# Screening crystals that contain ruthenium by formation energy

Among 14 crystals that contain ruthenium, the aim was to find one whose formation energy is -2.01 eV/atom, give or take 0.10 eV/atom. Each candidate was calculated in turn with r2SCAN, using the unnamed plane-wave code.

We already have the mean atomic mass for all of them, as listed here.

```
candidate    structure  mean atomic mass (u)
Sc4AlRu3         Im-3m                    64
Ca2LiRuO6         I4/m                    28
Ti4Pt3RuSi8         Pm                    69
TiRuGe           P-62m                    74
GaRu3Ge2        P6/mmm                    86
Ba2ZrRuO6       P4/mmm                    56
NbRuO4            Cmmm                    43
TiRu2Ge         P4/mmm                    81
TaCuRhRu          P4mm                   112
NbRuMo            P3m1                    97
Al2RuMo5         P-4m2                    79
Hf2Ru5N7          C2/m                    69
Sc3RuC4           Immm                    35
BaCaAlRuO6       F-43m                    40
```

Among crystals that contain ruthenium, a higher mean atomic mass usually goes with a higher formation energy, at least in earlier results. That steered which candidates I picked.

I started with NbRuMo, which came out at 0.03 eV/atom. Since the result is above the target, I picked NbRuO4, whose mean atomic mass is lower, at 43 u. It came out at -2.04 eV/atom. This crystal fits the target, so no further candidates needed checking.